Question: at which biaxial strain in the (001) plane does the effective hole mass of CsCSN (Pnma) reach 4.623 mₑ, within 0.030 mₑ? Calculations with r2SCAN in VASP 6.6.1 answer it. All structures were relaxed with PBEsol before these calculations. Runs are possible only at -0.5, 0, +0.5 and +1 %.

Starting at -0.5 %, the calculation returns 3.907 mₑ. The first run uses the setting at one end of the range and gives a value that is too low. Only settings on one side remain, so +0.5 % comes next. It gives 4.571 mₑ. The step moves toward the target but stops short, so we go further, to +1 %, and obtain 4.637 mₑ. That is within the tolerance. The search ends after three runs.